We are looking among 11 crystals of the NiAs type for one with a Fermi velocity of 6.4 ×10⁵ m/s, to within 0.2 ×10⁵ m/s. Each candidate is calculated separately with TPSS in VASP. The following table collects the mean nearest-neighbour distance of the candidates from earlier calculations.

| candidate | mean nearest-neighbour distance (Å) |
|---|---|
| NiBi | 2.655 |
| GaP | 2.578 |
| AgPt | 2.786 |
| TiS | 2.478 |
| CoS | 2.315 |
| NbN | 2.254 |
| NbAs | 2.640 |
| AlSb | 2.863 |
| VS | 2.384 |
| TaS | 2.525 |
| BiSb | 3.199 |

Earlier results for crystals of the NiAs type show that those with a larger mean nearest-neighbour distance mostly have a higher Fermi velocity. We use this to guide the choice among the candidates.

1. For NbAs, the first candidate, the Fermi velocity is 3.0 ×10⁵ m/s.
2. Too low. The next candidate is BiSb, with a larger mean nearest-neighbour distance of 3.199 Å, and it gives 6.6 ×10⁵ m/s.

That is close enough to 6.4 ×10⁵ m/s, and this crystal is the one we were after.